Sought: a crystal, out of 10 crystals that contain aluminium, whose volume per atom is within 0.700 Å³ of 10.635 Å³. Method: MACE-MPA-0. Program: MACE 0.3.16. One candidate per run.

The mean atomic mass of each candidate is already known:

```
candidate            mean atomic mass (u)
Sc3AlN4 (Pmmm)                      27.23
AlGaSe3 (R-3c)                      66.72
Hf4AlGa3 (Pmmm)                    118.76
MnZnAlCu (P4mm)                     52.71
AlIn2TlSbAs3 (Cm)                  100.94
Al3SbPN (P3m1)                      41.28
Al2GaB3P6 (P3m1)                    28.50
Ba10Al10InBi (Pmm2)                 89.41
Al3Ag (P4/mmm)                      47.20
AlGa3S6 (R3)                        42.85
```

Trend for crystals that contain aluminium from earlier results: higher mean atomic mass, mostly larger volume per atom. The search follows this trend.

The search begins with Al2GaB3P6, for which the calculated volume per atom is 15.946 Å³.

Above target, so the next choice is Sc3AlN4, with a lower mean atomic mass of 27.23 u. It yields 10.816 Å³.

With a deviation from 10.635 Å³ inside the tolerance, this crystal is the one sought.